Target: band gap of 3.38 eV, tolerance 0.20 eV, among 9 crystals of space group I4/mmm. Band gap is computed per candidate, using HSE06@PBE in GPAW 26.7.0. Structures were relaxed beforehand with PBEsol.

The table lists the known mean atomic mass of each candidate.

```
candidate   mean atomic mass (u)
K3IBr2                     67.33
Li4I2O                     42.51
Li2Nb2PbO7                 43.24
WMoO6                      46.97
Ba4Bi2O                   140.47
SrC2                       37.21
Na3BrCl2                   36.63
Sr3SeO2                    62.30
CsAuBr3                   113.92
```

Earlier results for crystals of space group I4/mmm show that a higher mean atomic mass mostly comes with a smaller band gap. This guides the choice of candidate.

Run 1, WMoO6: 1.83 eV. Result too low. Next candidate Na3BrCl2, mean atomic mass 36.63 u, lower than before. Result 5.89 eV. The last two points, joined by a straight line, reach the target at mean atomic mass ≈ 43.02 u. Next Li2Nb2PbO7 (43.24 u): 3.28 eV. That matches the target of 3.38 eV, so this crystal is the answer. Search closed after three runs.